We set out to find which biaxial strain in the (0001) plane gives MgZnTe2 (P3m1) a minimum direct gap of 1.24 eV, within 0.01 eV, by calculating with PBE+D3 in VASP. The calculations can only be run at a fixed set of settings, however: -2.4, -1.2, 0, +1.2 and +2.4 %.

The first run, at 0 %, gives 1.44 eV. This is above the target, but one run alone cannot say in which direction to move. A second run at +1.2 % gives 1.37 eV. The linear estimate from the two latest runs is about +3.4 %. Running at +2.4 %, the nearest possible setting, gives 1.24 eV. The result is within the tolerance, so the search finishes after three runs.